Step by step: reaching a chosen volume per atom in ZrGeO4 (I4_1/a) by changing the pressure

At which pressure does the volume per atom of ZrGeO4 (I4_1/a) reach 10.32 Å³, within 0.03 Å³? We answer this with calculations using rigid-ion Morse in LAMMPS. Runs are available at 0, 5, 10 and 15 GPa and at no other settings.

To begin, we try 0 GPa. The result is 10.54 Å³.
The result is too high, and pressure lowers the volume per atom. Following that, we choose 5 GPa for the next run and obtain 10.33 Å³.
This is within the tolerance of the target, so the search ends here after two runs.